**Tuning the lattice parameter a of Zr2Ti3N5 (R-3m) by pressure**

We look for the pressure that brings the lattice parameter a of Zr2Ti3N5 (R-3m) to 3.0763 Å, to within 0.0010 Å, with PBEsol calculations run in VASP. Calculations are limited to the settings 0, 1.5, 3, 4.5 and 6 GPa.

Starting point: 0 GPa, giving 3.0815 Å. The current result is too high. Because pressure usually shortens the lattice parameters, the step goes to 3 GPa. It gives 3.0702 Å. A straight line through the last two runs reaches the target near 1.4 GPa. The nearest available setting is 1.5 GPa, which gives 3.0758 Å. The result is close enough to 3.0763 Å, and the search ends here.